The effective hole mass across crystals of 5 elements: finding a match to a target

Which of 8 crystals of 5 elements has an effective hole mass of 0.4 mₑ, to within 0.1 mₑ? We calculate the effective hole mass with PBEsol in VASP 6.6.1, one candidate at a time. We already have the minimum direct gap for each candidate from previous calculations:

```
candidate       structure  minimum direct gap (eV)
CsRbZrI3Br3            C2                      1.9
Cs2SnPbIBr5          Pmmm                      0.6
Mg3ZnSi2Sn2O12         P1                      2.4
ZrHfTiGeO8            I-4                      3.5
Cs2LiIrC6N6         Fm-3m                      5.6
Na3Ta2NbB2O12        Amm2                      2.4
CaScBiTe2Se2         P2/m                      0.8
BaZrHfPbO6            I-4                      3.4
```

Among crystals of 5 elements, a larger minimum direct gap has mostly gone together with a larger effective hole mass in earlier results, and we use this to choose.

1. For the first candidate, Cs2SnPbIBr5, the calculation gives 0.1 mₑ.
2. That is too low, so next we take a crystal with a larger minimum direct gap: CaScBiTe2Se2, whose minimum direct gap is 0.8 eV. It gives 0.4 mₑ.

Since the result lies within the tolerance, this is the crystal sought and no further candidates need checking.